### Finding the share of Na replaced by Li at which NaI (rock salt) attains a chosen band gap

This section concerns the share of Na replaced by Li needed for the band gap of NaI (rock salt) to reach 4.361 eV, within a tolerance of 0.030 eV. I ran PBE calculations in Elk at successive settings. The crystal structures were relaxed beforehand with PBEsol. Calculations can be carried out only at the following settings: 0, 25, 75 and 100 %.

I began at 75 % and obtained 4.173 eV. With the result below the target and no direction yet known, I tried 0 % next, which gave 3.727 eV. The change was in the wrong direction. Switching to 100 %, on the other side, gave 4.362 eV. This lies within the tolerance around the target of 4.361 eV, so I ended the search after three runs.